### Protocol: setting the effective hole mass of CdTe (zinc blende) through the share of Te replaced by S

For CdTe (zinc blende), the share of Te replaced by S is to be found at which the effective hole mass comes to 0.153 mₑ ± 0.003 mₑ. Each setting is calculated with PBE in VASP. Within this protocol, a run can be made at each of 0, 25, 50, 75 and 100 %, and at no setting outside this list.

Starting at 100 %, the result is 0.288 mₑ.

The value obtained at the extreme setting used first is too high. This leaves only the settings on one side to be examined, beginning with 75 %, for which the calculation gives 0.220 mₑ.

A linear estimate from the last two points puts the target near 50 %, so the run is made at 50 %, the closest setting available, and gives 0.159 mₑ.

Since the last step fell short, the search continues in the same direction to 25 %, which gives 0.145 mₑ.

The search ends without a match. Between 25 % and 50 % there is no further setting, and the target of 0.153 mₑ lies between their results. Neither is close enough. The nearer result belongs to 50 %, namely 0.159 mₑ. Interpolating linearly, the target would be reached at about 39 %.